### A crystal with a given surface energy among films with (100) faces that contain tin

We search 9 films with (100) faces that contain tin for a surface energy of 1.56 J/m², within 0.05 J/m². Each candidate is calculated in turn with r2SCAN in the unnamed code. For each candidate, the mean nearest-neighbour distance from earlier calculations is shown in the table.

| candidate | crystal structure | film | mean nearest-neighbour distance (Å) |
|---|---|---|---|
| AuPdSn8(100) | C222 | 13.2 Å | 2.75 |
| AuSn4(100) | Ccce | 13.1 Å | 2.80 |
| Sr2ZrSnO6(100) | P4/mbm | 8.7 Å | 2.11 |
| BeAg2SnS4(100) | I-4 | 5.6 Å | 2.21 |
| Cd2SiSnP4(100) | I-4 | 11.5 Å | 2.36 |
| NiRuSiSn(100) | Pmn2_1 | 7.4 Å | 2.33 |
| InSnBi(100) | I4mm | 9.0 Å | 3.18 |
| Mg2SnO4(100) | Pbam | 5.2 Å | 1.95 |
| Sr2TiSnO6(100) | I4/m | 5.6 Å | 2.01 |

For films with (100) faces that contain tin, a larger mean nearest-neighbour distance mostly goes with a lower surface energy. The choice of candidate follows this. The first candidate is Cd2SiSnP4(100). Its surface energy comes out at 0.90 J/m². The result falls short of the target. We move to Mg2SnO4(100), with a smaller mean nearest-neighbour distance of 1.95 Å, and get 1.70 J/m². A linear estimate from the last two results gives a mean nearest-neighbour distance of about 2.02 Å. The closest remaining candidate is Sr2TiSnO6(100) (2.01 Å), which gives 1.09 J/m². The search ends without a match. Based on the results so far and the search rule, the wanted crystal should have a mean nearest-neighbour distance between 1.95 Å and 2.01 Å. No untried candidate falls in that range. The closest result was for Mg2SnO4(100), at 1.70 J/m².